One at a time, 10 crystals of space group P4mm are examined with PET-OMat-S in UPET to find a crystal whose maximum zone-centre phonon frequency without LO shift comes to 384.35 cm⁻¹, within 20.00 cm⁻¹. Earlier calculations provide the mean nearest-neighbour distance of each candidate, as listed below.

```
candidate    mean nearest-neighbour distance (Å)
TiNbCr2N2                                   2.04
SrHfSb2Te2                                  3.09
Co2NiPt                                     2.47
K2In2IBr2Cl                                 3.27
Cs2Mg2BiSb                                  3.29
Ti2CuRu                                     2.59
Mg2Fe3Co3C2                                 2.04
NbWSi3Ge                                    2.65
YAlInN3                                     2.15
NiPtSi2                                     2.37
```

In crystals of space group P4mm, as earlier calculations show, a larger mean nearest-neighbour distance mostly coincides with a lower maximum zone-centre phonon frequency without LO shift. The search takes this tendency as its guide.

1. The first candidate is Cs2Mg2BiSb, whose maximum zone-centre phonon frequency without LO shift comes out as 233.85 cm⁻¹.
2. With the value below the target, SrHfSb2Te2 is chosen for its smaller mean nearest-neighbour distance of 3.09 Å. Its result is 137.75 cm⁻¹.
3. Here the rule of thumb fails: SrHfSb2Te2 moves the result away from the target, showing that the mean nearest-neighbour distance does not tell the whole story. The search carries on. Since the value is too low, the next candidate should have a smaller mean nearest-neighbour distance. Ti2CuRu, with 2.59 Å, gives 293.95 cm⁻¹.
4. A linear estimate from the last two results gives a mean nearest-neighbour distance of about 2.30 Å. NiPtSi2 is nearest among those left. Its mean nearest-neighbour distance is 2.37 Å, and it gives 393.17 cm⁻¹.

That matches the target of 384.35 cm⁻¹, so this crystal is the one being looked for.